The question is at which biaxial strain in the (001) plane the density of TaNi3Si3Ge (Pm) reaches 8.226 g/cm³, within 0.009 g/cm³. We answer it with revTPSS calculations in VASP. No settings other than -0.75, 0, +0.75 and +1.5 % can be used for a run.

The starting point is +0.75 %, with a result of 8.111 g/cm³. Known from physics: stretching a crystal usually lowers its density. With the current value too low, the search moves to 0 % and obtains 8.170 g/cm³.

The last two runs, joined by a straight line, point to roughly −0.71 %. At −0.75 %, the nearest setting available, the result is 8.230 g/cm³. The result is within the tolerance, which completes the search. In total we made three runs.